Among 11 crystals of space group C2, one with a minimum direct gap of 3.48 eV (tolerance 0.10 eV) is wanted. Candidates are calculated singly with PBE in GPAW 26.7.0. Previous calculations provide the mean nearest-neighbour distance of every candidate, as listed below.

| candidate | mean nearest-neighbour distance (Å) |
|---|---|
| Al2Ag2TeSe3 | 2.5182 |
| Al3BiAs2O12 | 1.7528 |
| GaAlAs2 | 2.4859 |
| Si2SnS6 | 2.1841 |
| Si4GeSnO12 | 1.6658 |
| CdHg5Te6 | 2.7513 |
| Si3SnO8 | 1.6657 |
| TeSe | 2.6394 |
| Ge2CO6 | 1.5646 |
| Hf3Ge3N8 | 1.9120 |
| Te5Se | 2.7714 |

For crystals of space group C2, earlier results link a larger mean nearest-neighbour distance to a smaller minimum direct gap in most cases. This trend guides which candidate is tried next. First, Al2Ag2TeSe3 is calculated, giving a minimum direct gap of 1.03 eV. The value falls short. Ge2CO6, with a smaller mean nearest-neighbour distance of 1.5646 Å, is tried next and gives 3.45 eV. With this result, the sought crystal is found and the search is complete.